Here are 11 crystals of space group R-3m that contain platinum. We want one whose elastic constant C12 comes to 63.21 GPa, within 7.00 GPa. Candidates are calculated one after another with MACE-MPA-0 in MACE 0.3.16.

Previous work has computed the formation energy for each candidate. The table collects these values.

| candidate | formation energy (eV/atom) |
|---|---|
| PdPt3 | -0.02 |
| Zn2PdPtO4 | -0.90 |
| Pt3Ru2 | -0.02 |
| Hf2FePt3 | -0.72 |
| Fe5Pd3Pt2 | -0.01 |
| RbPt2S3 | -0.69 |
| Co2PtRh | 0.02 |
| Li4AlAgPt2 | -0.46 |
| CsPt2S3 | -0.71 |
| Ta2Al3Pt | -0.57 |
| NaPt2S3 | -0.62 |

Past calculations on crystals of space group R-3m that contain platinum point to a trend. A higher formation energy mostly comes with a higher elastic constant C12. This guides the choice of candidates.

Starting with CsPt2S3, we get 23.73 GPa. The result falls short. We turn to a crystal with a higher formation energy: Li4AlAgPt2, at -0.46 eV/atom. Its result is 64.07 GPa. The result falls within the tolerance. This is the crystal the search set out to find.